**Reaching a chosen density in MoS2 (P6_3/mmc) by adjusting the pressure**

For MoS2 (P6_3/mmc), the pressure giving a density of 5.38 g/cm³ within 0.01 g/cm³ is sought through SevenNet-0+D3(BJ) calculations in SevenNet. We considered exclusively the values 0, 1.5, 3 and 4.5 GPa.

Starting from 0 GPa, the result is 5.21 g/cm³. At this stage the result is too low. It is known that pressure raises the density. The search therefore moves to 1.5 GPa, which yields 5.31 g/cm³.

Following a straight line through the latest pair of runs points to roughly 2.6 GPa. The calculation at 3 GPa returns 5.38 g/cm³. This value is within the tolerance, and the search stops here after three runs.